Search over pressure for PdTe2 (CdI2 type): the lattice parameter c should come to 4.970 Å within 0.010 Å. Calculations: r2SCAN, GPAW. The available settings are 0, 1.5, 3 and 6 GPa, and no runs can be made at other values.

The first run, at 0 GPa, gives 5.224 Å. So far the result is too high. Because pressure usually shortens the lattice parameters, the search moves to 3 GPa. The result there is 5.068 Å. Drawing a straight line through the last two results gives about 4.9 GPa. 6 GPa is the nearest setting and yields 4.970 Å. This meets the target within the tolerance, and no further runs are needed.

Runs, in the order made:

| pressure (GPa) | c (Å) |
|---|---|
| 0 | 5.224 |
| 3 | 5.068 |
| 6 | 4.970 |